Suppose we need Bi (P4/nmm) with a density of 10.984 g/cm³, within 0.060 g/cm³. Which pressure achieves this? Calculations with PBE in Quantum ESPRESSO will tell. Calculations are available only at the following settings: 0, 1.5, 3 and 4.5 GPa.

At 3 GPa, the first result is 10.545 g/cm³.

The value so far is too low. Because pressure raises the density, the next setting should lie on the side this indicates, so we try 4.5 GPa. It gives 10.955 g/cm³. This is within the tolerance, so the search ends.